The question here is which of 13 films with (100) faces has an electron affinity of 3.64 eV, within 0.10 eV. We calculate the electron affinity for one candidate at a time, using vdW-DF-cx in SIESTA. All structures used here were first relaxed with PBE. From earlier calculations, the band gap of each candidate is already known. The values are listed below.

```
candidate        crystal structure             film  band gap (eV)
In3SbAsP(100)                 Imm2            4.4 Å          1.025
GeSnO4(100)                   Cmmm            9.8 Å          0.461
HfO2(100)                 P4_2/nmc           19.7 Å          3.806
SiGe(100)                     Pmma  9.9 Å, H-capped          1.143
Mg4ZnS5(100)                  C2/m           15.9 Å          1.335
Pb5Te4Se(100)                 C2/m           13.2 Å          0.885
KMgSb(100)                  P4/nmm            9.7 Å          1.089
AlGa2SbAs2(100)              I-4m2            8.4 Å          0.871
ZrTiO4(100)                P-42_1m            9.5 Å          2.872
Al4InSb5(100)                 Imm2            4.5 Å          1.460
In3AsP2(100)                 I-4m2            4.3 Å          1.706
In4SeS5(100)                    C2            9.7 Å          0.832
BaClF(100)                  P4/nmm           11.1 Å          5.560
```

In films with (100) faces, as earlier results show, the electron affinity mostly decreases as the band gap becomes larger. This served as our guide in the search. First we calculate In3AsP2(100) and obtain 3.45 eV. Since the value is too low, the next choice is Al4InSb5(100), with a smaller band gap of 1.460 eV. Its result is 3.53 eV. The result is below the target. We therefore pick SiGe(100), whose band gap is smaller at 1.143 eV, and obtain 3.44 eV. SiGe(100) did not behave as the rule of thumb predicts, so the band gap is not all that counts. The search continues from here. To bring the value up, we take In3SbAsP(100), which has a smaller band gap (1.025 eV). This gives 3.68 eV. That matches the target of 3.64 eV, and the search stops after four runs.